This search covers 12 films that contain phosphorus. The target is an electron affinity of 3.72 eV, within 0.05 eV, and each candidate gets its own PBE run in VASP 6.6.1. Geometries were taken from an earlier relaxation with PBEsol. For each candidate, the band gap is known from earlier calculations:

<table>
<tr><th>candidate</th><th>crystal structure</th><th>film</th><th>band gap (eV)</th></tr>
<tr><td>Cd2PCl(11-20)</td><td>–</td><td>9 Å, P at the surface</td><td>1.0</td></tr>
<tr><td>ScPO4(110)</td><td>I4_1/amd</td><td>9.3 Å</td><td>4.3</td></tr>
<tr><td>YInP2(110)</td><td>–</td><td>8 Å, Y at the surface</td><td>0.6</td></tr>
<tr><td>AlInP2(11-20)</td><td>R3m</td><td>4.0 Å</td><td>2.0</td></tr>
<tr><td>Cd2P3I(001)</td><td>C2/c</td><td>3.7 Å</td><td>1.3</td></tr>
<tr><td>SbPO4(010)</td><td>P2_1/m</td><td>18.2 Å</td><td>3.6</td></tr>
<tr><td>Hg2P3Cl(001)</td><td>C2/c</td><td>11.2 Å</td><td>0.3</td></tr>
<tr><td>Al5InP6(010)</td><td>Cm</td><td>11.7 Å</td><td>1.2</td></tr>
<tr><td>CdGeP2(110)</td><td>I-42d</td><td>6.1 Å</td><td>0.6</td></tr>
<tr><td>Ge2PNO(010)</td><td>Cc</td><td>12.4 Å</td><td>1.3</td></tr>
<tr><td>GaInP2(110)</td><td>I-42d</td><td>8.0 Å</td><td>1.3</td></tr>
<tr><td>Al2GaP3(11-20)</td><td>P3m1</td><td>7.7 Å</td><td>1.3</td></tr>
</table>

Earlier results show a trend for films that contain phosphorus. A larger band gap usually comes with a smaller electron affinity. We choose candidates with this in mind. We calculate SbPO4(010) first and get 3.12 eV. This is too low, so we pick a crystal with a smaller band gap: AlInP2(11-20), at 2.0 eV. It gives 3.69 eV. That matches 3.72 eV. The search ends after two runs.